# Finding the biaxial strain in the (11-20) plane that gives WO3 (P6/mmm) a chosen band gap

Goal: a band gap of 0.561 eV for WO3 (P6/mmm), within 0.006 eV, by choosing the biaxial strain in the (11-20) plane. Method: optB88-vdW, run in CP2K. Runs are available only at -2.4, -1.2, 0, +1.2 and +2.4 %.

The first run, at 0 %, gives 0.604 eV.

Too high so far. We cannot yet tell which way to move. The second run, at +2.4 %, yields 0.511 eV.

The last two runs define a straight line. That line hits the target at roughly +1.1 %. The run at +1.2 %, the nearest setting, gives 0.559 eV.

This falls within the tolerance. No further runs are needed.

All runs so far are collected below in the order in which they were carried out.

| strain (%) | band gap (eV) |
|---|---|
| 0 | 0.604 |
| 2.4 | 0.511 |
| 1.2 | 0.559 |